The density of SnSiO4 (Cmmm) was calculated with VASP 6.6.1 at the SCAN level for several values of the biaxial strain in the (001) plane, until a value of 6.169 g/cm³ was reached within 0.010 g/cm³. The available settings are restricted to -3, -2, -1 and 0 %.

The search was started at 0 %, where 5.936 g/cm³ was found. The value obtained so far was too low. Since stretching a crystal usually lowers its density, the search moved to −1 %, which gave 6.014 g/cm³. A linear estimate based on the last two results places the target near −3.0 %. The closest available setting is −3 %, at which 6.170 g/cm³ was obtained. Agreement within the tolerance was thereby reached after three runs, and the search was ended.